Finding the biaxial strain in the (0001) plane at which AlInSbP (R3m) reaches a given in-plane stress

The task is to find the biaxial strain in the (0001) plane at which AlInSbP (R3m) has an in-plane stress of -1.348 GPa, within 0.300 GPa. For this, calculations are made with LDA in CP2K 2026.2. It should be kept in mind that runs are possible at -2, -1, +1 and +2 % and at no other settings.

First, the calculation is run at +2 %, giving 2.486 GPa.
A value that is too high has been obtained. As more stretching needs more tensile stress, the next run is made at +1 %. This run yields 1.287 GPa.
By a linear estimate through the last two points, about -1.2 % would be needed. The run is therefore made at -1 %, the nearest available setting, and gives -1.391 GPa.
The result is close enough to the target, -1.348 GPa, and no further runs are needed. In total, three runs were made.